## Determination of the strain along [100] under uniaxial stress that gave Sn8Te2Se3S3 (Pm) the wanted density

Calculations with rev-vdW-DF2 in VASP were run to find the strain along [100] under uniaxial stress that brought the density of Sn8Te2Se3S3 (Pm) to 5.79 g/cm³ within 0.01 g/cm³. No runs could be made outside the settings -3, -1.5, 0, +1.5 and +3 %.

The starting point was 0 %. The result was 5.72 g/cm³.

The last result was too low. The next setting, −3 %, was chosen on the side indicated by the fact that stretching a crystal usually lowers its density. It gave 5.79 g/cm³. At −3 %, the value of 5.79 g/cm³ was within tolerance, and the search ended after two runs.